Finding the biaxial strain in the (10-10) plane at which Al3Sb2As (P3m1) reaches a chosen maximum zone-centre phonon frequency without LO shift

Using VASP 6.6.1 with PBEsol, several runs were made to find the biaxial strain in the (10-10) plane at which Al3Sb2As (P3m1) has a maximum zone-centre phonon frequency without LO shift of 371.7 cm⁻¹, allowing a difference of 0.9 cm⁻¹. No settings other than -3, -2, -1 and 0 % can be used in the calculations.

The first run, at 0 %, gives 353.6 cm⁻¹.

Since the first result was too low and it came from the setting at the very end of the range, the search had to move in the only direction left. This led to -1 %, which gave 360.0 cm⁻¹.

The last two results suggest, using a straight line, that the target lies at about -2.8 %. The run at -3 %, the nearest available setting, gives 371.2 cm⁻¹.

This result is close enough to the target of 371.7 cm⁻¹, and the search stops after three runs.

The table below lists all the runs described above, in the order in which they were made.

| strain (%) | max. phonon at Γ, no LO shift (cm⁻¹) |
|---|---|
| 0 | 353.6 |
| -1 | 360.0 |
| -3 | 371.2 |